Screening of crystals of four elements for a given effective electron mass

Candidates are taken from 13 crystals of four elements and calculated one by one with VASP at the PBEsol level, until one has an effective electron mass within 0.05 mₑ of 1.36 mₑ.

The table lists the band gap of every candidate, taken from earlier calculations.

| candidate | structure | band gap (eV) |
|---|---|---|
| TaNbV2O10 | P1 | 1.6 |
| GeSnSe2S2 | C2 | 1.5 |
| Ga2InBiO6 | P-3m1 | 0.8 |
| NaSr2ClO6 | Fm-3m | 1.1 |
| Sc2AlGaN4 | R3m | 0.6 |
| KNaGa2O4 | P-1 | 3.0 |
| La4LuSc3O12 | P-1 | 3.8 |
| Zn3BeCd3Se7 | R3m | 0.8 |
| Li8SiSnO8 | Amm2 | 3.3 |
| Ba8Sb4H2O | I4/mmm | 0.5 |
| Zn6Te2Se3S | C2 | 1.1 |
| Cs2MnH5F | I4mm | 1.7 |
| WSiSn2O8 | R3m | 1.7 |

The choice of the next candidate follows a trend seen in earlier results for crystals of four elements: a larger band gap mostly comes with a larger effective electron mass.

Candidate 1: WSiSn2O8, result 0.66 mₑ. Below target. A candidate with a larger band gap is taken: KNaGa2O4, band gap = 3.0 eV, giving 0.30 mₑ. For KNaGa2O4, the deviation from the target increased despite the trend in band gap. The rule of thumb does not hold in every case. Since the value is below the target, La4LuSc3O12 is chosen for its larger band gap (3.8 eV). Result: 1.35 mₑ. The crystal sought has been found, after three runs.